To identify which of 11 crystals of space group C2/m that contain germanium has a volume per atom of 21.7 Å³ within 0.1 Å³, we compute the volume per atom of individual candidates sequentially with Tersoff in LAMMPS. The following table gives the known mean atomic mass for all candidates.

| candidate | mean atomic mass (u) |
|---|---|
| Ge | 72.63 |
| SiGe7 | 67.06 |
| Si7Ge | 33.65 |
| SiGe2 | 57.78 |
| SiGe3 | 61.49 |
| SiGe | 50.36 |
| Si5Ge | 35.51 |
| Si2Ge | 42.93 |
| Si3Ge2 | 45.90 |
| SiGe4 | 63.72 |
| Si4Ge | 36.99 |

Earlier results for crystals of space group C2/m that contain germanium show that those with a higher mean atomic mass mostly also have a larger volume per atom. This tendency guides the choice of candidates.

The search starts with Si5Ge, which gives 20.4 Å³.

The result being too low, the search proceeds to SiGe, whose mean atomic mass of 50.36 u is higher. It returns 21.3 Å³.

A straight line through the last two results places the target at a mean atomic mass of about 56.96 u. Among the remaining candidates, SiGe2 (57.78 u) comes closest and gives 21.7 Å³.

This identifies the crystal sought, and no further candidates need to be examined.